Aim: find the pressure at which the lattice parameter b of InNi2Sb (Immm) reaches 4.4337 Å, within 0.0080 Å. Calculations with PBE in VASP answer this. The available settings are 0, 2, 4, 6 and 8 GPa. No other setting can be run.

First run at 0 GPa. Result: 4.6968 Å. The value so far is too high. Since pressure usually shortens the lattice parameters, the next setting is 4 GPa. It gives 4.4808 Å. The last step went the right way, but not far enough. The next run is at 6 GPa. It gives 4.4579 Å. The last two runs define a straight line. It meets the target near 8.1 GPa. The closest setting is 8 GPa, which gives 4.4367 Å. The result is close enough to the target. No further run is needed.